Search over biaxial strain in the (0001) plane for a target minimum direct gap in TiSiC2 (P6_3mc)

To find the biaxial strain in the (0001) plane at which the minimum direct gap of TiSiC2 (P6_3mc) comes to 1.352 eV within 0.010 eV, we ran r2SCAN calculations in Quantum ESPRESSO. All calculations started from structures that had been relaxed with PBE. Runs were only possible at -2, -1, 0, +1 and +2 %.

A first run was made at +1 % and gave 1.321 eV. Too low. With only one point the direction was unclear, so we ran a second calculation at -1 %, which gave 1.149 eV. The last step went the wrong way, so the next run was at +2 %, on the other side. It gave 1.347 eV. The value was within the tolerance, so we stopped after three runs.